For Al3Ga5Se6S2 (P3m1), the biaxial strain in the (0001) plane giving a mean nearest-neighbour distance of 2.436 Å within 0.001 Å is sought by calculation (SevenNet-0+D3(BJ), SevenNet). Available settings for the runs: -1, 0, +1 and +2 %. No other values can be run.

Starting at −1 %, the result is 2.417 Å. Value too low at this point. Because stretching a crystal usually moves its atoms apart, the correction points toward 0 %. Run at 0 %: 2.427 Å.

A linear estimate gives about +0.9 %. Run at +1 %, nearest possible: 2.436 Å. The target was 2.436 Å, and this result is within tolerance. Done.